Task: among 12 crystals of space group P-6m2, find one with a mean nearest-neighbour distance of 2.77 Å, within 0.02 Å. Each candidate is calculated separately with RPBE in Quantum ESPRESSO 7.5.

The mean atomic mass of each candidate is already known and is listed below:

| candidate | mean atomic mass (u) |
|---|---|
| HfWN2 | 97.59 |
| Pt3Ir | 194.37 |
| TaNbN2 | 75.47 |
| VWN2 | 65.70 |
| Ca2Sc2As2C | 47.42 |
| IrMo3 | 120.02 |
| Fe2CoNi | 57.33 |
| TaNbP2 | 83.95 |
| TaNbC2 | 74.47 |
| Cd2BiCl | 117.31 |
| ZrTiN2 | 41.78 |
| WMoN2 | 76.95 |

Among crystals of space group P-6m2, earlier results show that a higher mean atomic mass mostly goes with a larger mean nearest-neighbour distance. We use this to choose the next candidate.

1. Starting with TaNbP2, the result is 2.55 Å.
2. That is too low, so the next candidate should have a higher mean atomic mass: IrMo3, with 120.02 u. It gives 2.77 Å.

Since the result lies within the tolerance, the search is over and this crystal is the one sought.